Calculations with PBEsol in VASP were used to find the strain along [110] under uniaxial stress at which Fe2Co3Cu3 (P-4m2) attains a density of 9.007 g/cm³, within 0.007 g/cm³. Results can be obtained at -2, -1, 0, +1 and +2 %, and at no other settings.

At -2 %, the first calculation yielded 9.155 g/cm³. The result up to this point was too high. This, together with the fact that stretching a crystal usually lowers its density, led to 0 % being calculated next, and 9.078 g/cm³ was obtained.

According to a straight line through the two latest results, the target lies at about +1.8 %. At +2 %, the nearest possible setting, 9.010 g/cm³ was obtained. The target of 9.007 g/cm³ was thus met within the tolerance, and no further runs were made.